Debye temperature across crystals of space group Pmmm

Which of 13 crystals of space group Pmmm gives a Debye temperature of 644 K? We accept results within 30 K. Calculations use r2SCAN in VASP, one candidate at a time. The volume per atom of every candidate is already known from earlier calculations. Here they are.

<table>
<tr><th>candidate</th><th>volume per atom (Å³)</th></tr>
<tr><td>SiGeSn2O8</td><td>10.436</td></tr>
<tr><td>TiSi3O8</td><td>8.495</td></tr>
<tr><td>Pb4SeS3</td><td>27.363</td></tr>
<tr><td>VPdPt</td><td>14.287</td></tr>
<tr><td>SnSiO4</td><td>10.080</td></tr>
<tr><td>Sn4TeSe2S</td><td>27.555</td></tr>
<tr><td>Ta3AgPtW3</td><td>16.661</td></tr>
<tr><td>AgPtW3Mo3</td><td>15.688</td></tr>
<tr><td>Si3SnO8</td><td>8.912</td></tr>
<tr><td>NiCuO2</td><td>10.283</td></tr>
<tr><td>GeSnO4</td><td>10.812</td></tr>
<tr><td>Pb4Te3Se</td><td>33.572</td></tr>
<tr><td>Pb4TeSe2S</td><td>29.907</td></tr>
</table>

Earlier results for crystals of space group Pmmm show a trend. Those with a larger volume per atom mostly have a lower Debye temperature. We use this to guide the choice. Candidate 1 is TiSi3O8. It gives 1060 K. The result is above the target. The next candidate should have a larger volume per atom. We take Ta3AgPtW3, whose volume per atom is 16.661 Å³, and get 275 K. The last two results suggest, by a straight line, a volume per atom of about 12.822 Å³. Among those left, VPdPt is nearest with 14.287 Å³. It yields 372 K. Since the value is too low, we look for a smaller volume per atom. Si3SnO8 has 8.912 Å³. It gives 911 K. A linear estimate from the last two points suggests a volume per atom near 11.575 Å³. The closest remaining crystal is GeSnO4, at 10.812 Å³. The result is 625 K. This crystal matches the target within the tolerance. The search is done.